The task is to find a crystal among 11 crystals that contain indium whose minimum direct gap is 2.413 eV. A deviation of 0.080 eV is allowed. We calculate one candidate after another with PBEsol in Elk 10.4.9. These calculations start from structures relaxed with r2SCAN.

For all candidates, the mean atomic mass is known in advance. It is listed below.

```
candidate  structure  mean atomic mass (u)
LiInS2          R-3m                  46.5
InAgAsCl        P3m1                  83.3
InAlSb2         P3m1                  96.3
Ga2InP3        I-4m2                  57.9
YSc3In2N6       Amm2                  44.8
La2AlInO6        R-3                  51.6
Sc2InN3       I4/mmm                  41.1
YSc2InN4        Pmmm                  43.7
AlIn3N4           Cm                  53.4
AlInO3           R3c                  38.0
InP         wurtzite                  72.9
```

The choice is guided by earlier results for crystals that contain indium. In those, the mean atomic mass and the minimum direct gap mostly move in opposite directions. A higher mean atomic mass therefore points to a smaller minimum direct gap. We begin with Sc2InN3, which gives 0.506 eV. This is too low. So we pick a crystal with a lower mean atomic mass: AlInO3, with 38.0 u. It gives 2.402 eV. This is the crystal we were looking for. The search stops here.